This search looks for the biaxial strain in the (0001) plane that brings the in-plane stress of AlCuC2O6 (R-3) to -2.097 GPa within 0.400 GPa, using the unnamed code with PBEsol. The settings available for a run are -1.5, -0.75, +0.75 and +1.5 %, and nothing in between.

Our first setting is +1.5 %, which gives 4.294 GPa.

The result so far is too high. Since more stretching needs more tensile stress, the next run moves to +0.75 %, which gives 2.178 GPa.

Going by a straight line through the two latest results, the target should be at roughly -0.77 %. So we take -0.75 %, the nearest available, and obtain -2.227 GPa.

This meets the target within the tolerance. The search took three runs in total.